The question is at which biaxial strain in the (100) plane the in-plane stress of Si3Ge4Sn3C2 (Pmm2) reaches −2.22 GPa, within 0.20 GPa. I approached it with PBEsol calculations in GPAW 26.7.0. Please keep in mind that only -2, -1, +1 and +2 % can be computed. Intermediate settings are not accessible.

At −1 %, the calculation gives −0.92 GPa.
Because more stretching needs more tensile stress, and the current value is too high, the appropriate next step is −2 %. The run there gives −2.33 GPa.
This agrees with −2.22 GPa within the tolerance, so no further runs are needed.